## Crystals of space group P-3m1 that contain nickel: selection by density of states near the Fermi level

The question addressed was which of 8 crystals of space group P-3m1 that contain nickel would have a density of states near the Fermi level of 0.9 states/eV per atom with a tolerance of 0.1 states/eV per atom. Calculations with PBEsol in Quantum ESPRESSO 7.5 were performed on one candidate at a time. These calculations were performed on structures relaxed in advance with PBE.

Values of the mean atomic mass, already known for every candidate, are given in the table below.

| candidate | mean atomic mass (u) |
|---|---|
| TiAl3Ni2 | 41.0 |
| Al3Ni2 | 39.7 |
| Ga3Ni2 | 65.3 |
| Co2NiSi6 | 38.3 |
| CoNi2Si6 | 38.3 |
| NiPtSe2 | 102.9 |
| FeNi5 | 58.2 |
| In3Ni2 | 92.4 |

For crystals of space group P-3m1 that contain nickel, previous results indicated that the mean atomic mass and the density of states near the Fermi level mostly rose together, those with a higher mean atomic mass having a higher density of states near the Fermi level. This informed the selection.

For CoNi2Si6, the first candidate, the calculated density of states near the Fermi level was 0.2 states/eV per atom.

Being too low, the result led to the choice of FeNi5, a crystal with a higher mean atomic mass of 58.2 u, which yielded 2.0 states/eV per atom.

A straight line through the last two results put the target at a mean atomic mass of about 46.0 u. Of the candidates left, TiAl3Ni2 came nearest, at 41.0 u, and it gave 0.8 states/eV per atom.

With this result the search was complete, as the crystal met the target.